# Mg2GeSnP4 (I-4): Debye temperature against share of P replaced by As

We look for the share of P replaced by As at which Mg2GeSnP4 (I-4) has a Debye temperature of 296.0 K. A deviation of up to 4.0 K is accepted. Each run is a PBEsol calculation with the unnamed code. Runs are only possible at 0, 25, 50, 75 and 100 %.

At 100 %, the first calculation gives 260.1 K. The opening run used one end of the settings. Its value is below what we want. Only the settings on one side can help now. With 75 %, the result is 276.7 K.

Drawing a straight line through the last two results gives about 46 %. The next run is at 50 %, the nearest option. The result is 295.7 K. This matches 296.0 K within the tolerance. No further runs are needed.

The runs above are summed up in the next table. Rows follow the order of the runs.

```
share replaced (%)  elastic Debye temperature (K)
100                                         260.1
75                                          276.7
50                                          295.7
```